## HgSe (zinc blende): thickness of a film with (110) faces required for a target band gap

Calculations with PBEsol in VASP serve to find the thickness of a film with (110) faces at which the band gap of HgSe (zinc blende) equals 0.31 eV within 0.04 eV. Calculations are available only at 4.3, 6.5, 8.7 and 10.9 Å.

The search starts at 6.5 Å, which gives 0.66 eV. With the value too high and only one run so far, a second run at 8.7 Å is needed. It yields 0.54 eV. Since the last step fell short in the right direction, the next run goes on to 10.9 Å and gives 0.29 eV. The result meets the target of 0.31 eV within the tolerance, so the search stops here.